# Picking one of the crystals of four elements by its effective electron mass

Among 12 crystals of four elements, one with an effective electron mass of 0.50 mₑ is wanted. Results within 0.02 mₑ count as a match. The effective electron mass comes from PBE calculations in VASP 6.6.1, done for one candidate after another. The table below lists the band gap of each candidate. These values come from earlier calculations.

```
candidate   structure  band gap (eV)
Ba2MgTeO6       Fm-3m            1.8
LuGa2InO6          Cm            1.9
AlGa2SbP2       I-4m2            0.4
SrHfAl2O6         R32            3.7
CdHgPCl          Pmm2            0.9
Li3LaSbP         P3m1            0.3
Al4GaInN6        P3m1            1.3
BaCaZr2O6       I-42m            3.7
Y2ScInO6           R3            3.7
LaLu2AlO6        P3m1            2.9
Cd5TeSeS3        Imm2            0.4
Al2Ga2InP5       Imm2            1.4
```

We use a trend to guide the search. For crystals of four elements, earlier results link a larger band gap to a larger effective electron mass in most cases. The first crystal to be calculated is Al2Ga2InP5. It gives 0.36 mₑ. This is too low. The next choice is LuGa2InO6, which has a larger band gap of 1.9 eV. Its result is 0.25 mₑ. The rule of thumb did not work for LuGa2InO6. Its result moved away from the target. Clearly, the band gap is not the only factor. The search goes on. Since the value is too low, the search moves to a larger band gap. The next candidate is LaLu2AlO6, with 2.9 eV. It gives 0.49 mₑ. The result lies within the tolerance. This crystal is the answer, found after three runs.